The question is which of 10 films with (11-20) faces has an electron affinity of 1.96 eV, within 0.08 eV. The electron affinity is calculated for one candidate at a time, with PBE+D3(BJ) in VASP. The structures used here were not relaxed with the same method. Their relaxation had been done with PBEsol.

We already have the band gap of each candidate from earlier calculations. The values are as follows.

```
candidate        crystal structure             film  band gap (eV)
Zn2SeS(11-20)                  R3m            5.8 Å          2.179
Na3LiS4(11-20)               P-6m2            6.5 Å          1.259
GaAlSb2(11-20)                 R3m            4.3 Å          1.178
Ga2PN(11-20)                   R3m            7.0 Å          1.043
CuCl(11-20)               wurtzite            7.4 Å          1.413
CsKBr2(11-20)                P-3m1            4.7 Å          4.353
SnC(11-20)                wurtzite  5.3 Å, H-capped          3.013
GaIn2Sb3(11-20)               P3m1            9.0 Å          0.664
GaInSb2(11-20)                P3m1            8.9 Å          0.930
GaInSbAs(11-20)                R3m            8.6 Å          0.873
```

Earlier results for films with (11-20) faces show a pattern. Those with a larger band gap mostly have a smaller electron affinity. This guides our choice among them.

1. First, GaAlSb2(11-20) is calculated. Its electron affinity is 3.76 eV.
2. This result is too high. A crystal with a larger band gap is tried next. That is SnC(11-20), with a band gap of 3.013 eV. It gives 1.99 eV.

This is within the tolerance of the target. This crystal is the one we were looking for.